Searching crystals that contain ruthenium for a target mean nearest-neighbour distance

We searched 11 crystals that contain ruthenium for a mean nearest-neighbour distance of 1.941 Å within 0.030 Å, calculating one candidate at a time with PBEsol in the unnamed plane-wave code. Listed below is the mean atomic mass of each candidate, already known:

\begin{tabular}{lr}
\hline
candidate & mean atomic mass (u) \\
\hline
Co8PdRu (P2/m) & 68 \\
CuRu (WC type) & 82 \\
PtRu3 (Cu3Au type) & 125 \\
V3RuO8 (Cmmm) & 32 \\
PtRu3 (Imm2) & 125 \\
RuGe (P2\_13) & 87 \\
CoPdIrRuSi8 (Pmm2) & 57 \\
NiRuSi4 (R-3m) & 45 \\
Sc2TaNbRu4 (P4/mmm) & 96 \\
Sr2RuSnO6 (I4/m) & 49 \\
RuAs4 (P-1) & 80 \\
\hline
\end{tabular}

Following earlier results for crystals that contain ruthenium, in which a higher mean atomic mass mostly came with a larger mean nearest-neighbour distance, the choice is made accordingly. The first candidate is Sc2TaNbRu4, with a mean nearest-neighbour distance of 2.722 Å. Since the value is too high, we pick V3RuO8 with its lower mean atomic mass (32 u) and obtain 1.899 Å. The last two results, joined by a straight line, suggest a mean atomic mass of roughly 35 u. The remaining candidate nearest to it, NiRuSi4 at 45 u, yields 2.351 Å. The search ends without a match. The results so far and the search rule put the wanted mean atomic mass between 32 u and 45 u, and no untried candidate falls in that range. The closest result was that of V3RuO8, at 1.899 Å.